Finding the strain along [001] under uniaxial stress that gives HfSnO4 (Cmmm) a chosen band gap

The task here is to find the strain along [001] under uniaxial stress at which the band gap of HfSnO4 (Cmmm) comes to 2.18 eV, within 0.01 eV. We answer it by calculation with PBE in VASP 6.6.1. We are restricted to the settings -1, -0.5, 0, +0.5 and +1 %, since these are the only ones for which calculations can be run.

The search starts at +0.5 %, where the calculation gives 2.13 eV. The result falls short of the target. One run cannot show the direction, so we try +1 % as well and obtain 2.10 eV. The last two runs, joined by a straight line, point to roughly -0.33 %. At -0.5 %, the nearest available setting, the result is 2.18 eV. That is within the tolerance, and the search stops here.